Finding the pressure that gives FeNi (P4/mmm) a target lattice parameter c

For FeNi (P4/mmm) we ask which pressure gives a lattice parameter c of 3.5809 Å within 0.0020 Å. The answer comes from a series of PBE calculations carried out in GPAW. Our choice is restricted to 0, 3, 6 and 9 GPa, because these are the only settings at which a run can be done.

We begin with 9 GPa, which gives 3.5425 Å. The current value is too low, and since pressure usually shortens the lattice parameters, we choose 3 GPa for the next run. It yields 3.5673 Å.

The linear estimate from the two latest results is about -0.3 GPa. The closest setting to that is 0 GPa, which gives 3.5814 Å. Since this lies within the tolerance, we stop here.